Al3GaB2P6 (Cm): setting the lattice parameter c by share of P replaced by As

Using UPET with PET-OMat-S, we look for the share of P replaced by As at which the lattice parameter c of Al3GaB2P6 (Cm) comes to 8.8255 Å, to within 0.0200 Å. Sampling is restricted to 0, 16.7, 66.7, 83.3 and 100 %, with nothing in between.

At 66.7 %, the first run gives 8.9752 Å. One point cannot show which way lowers the value, so a second run is made at 16.7 %: 8.8119 Å.

The target of 8.8255 Å is met within the tolerance, and the search is complete after two runs. By interpolation, the setting for exactly 8.8255 Å is roughly 20.9 %.